Search over strain along [001] under uniaxial stress for Si4Ge5Sn (I-4m2). Target mean nearest-neighbour distance: 2.426 Å ± 0.001 Å. Method PBEsol, program VASP. Only -1, 0, +1 and +2 % are open for calculation.

Starting at 0 %: 2.429 Å. As stretching a crystal usually moves its atoms apart, a value that is too high calls for a step toward -1 %. That run gives 2.426 Å. That meets the target of 2.426 Å within tolerance. Search closed after two runs.